## Volume per atom of SiGe3 (P3m1) as a function of strain along [1-100] under uniaxial stress

For SiGe3 (P3m1), the strain along [1-100] under uniaxial stress is varied until the volume per atom reaches 22.249 Å³, within 0.030 Å³. Each value comes from Tersoff in LAMMPS. Settings available for runs: -2.4, -1.2, 0, +1.2 and +2.4 %. Intermediate values are not covered.

A first run at 0 % yields 21.936 Å³. The current result is too low, and stretching a crystal usually gives it more volume. The search therefore moves to +1.2 % and obtains 22.095 Å³. The last two runs, joined by a straight line, point to about +2.4 %. The closest setting we can use is +2.4 %, giving 22.256 Å³. The search ends at +2.4 % with 22.256 Å³, matching 22.249 Å³, after three runs.